The task is to pick out, from 11 crystals of the Cu3Au type that contain platinum, one that has a lattice parameter a of 4.0293 Å within 0.0200 Å. We calculate the lattice parameter a for a single candidate at a time with MACE-MPA-0, run in MACE.

The table below gives the mean atomic mass of each candidate, a value we already know before the search begins.

| candidate | mean atomic mass (u) |
|---|---|
| TiPt3 | 158 |
| Fe3Pt | 91 |
| YPt3 | 169 |
| VPt3 | 159 |
| GdPt3 | 186 |
| PtMo3 | 121 |
| ZnPt3 | 163 |
| CdPt3 | 174 |
| GaPt3 | 164 |
| AgPt3 | 173 |
| Co3Pt | 93 |

We can let earlier results guide the search. Among crystals of the Cu3Au type that contain platinum, those with a higher mean atomic mass have mostly also shown a larger lattice parameter a.

For AgPt3, the first candidate, the result is 3.9905 Å.

That falls short of the target, so we move to a higher mean atomic mass and calculate GdPt3 (186 u). The result is 4.1614 Å.

From a linear estimate based on the last two results, the target lies at a mean atomic mass of about 176 u. Among those left, CdPt3 is nearest (174 u) and gives 4.0391 Å.

This crystal therefore meets the target of 4.0293 Å within the tolerance, and the search stops after three runs.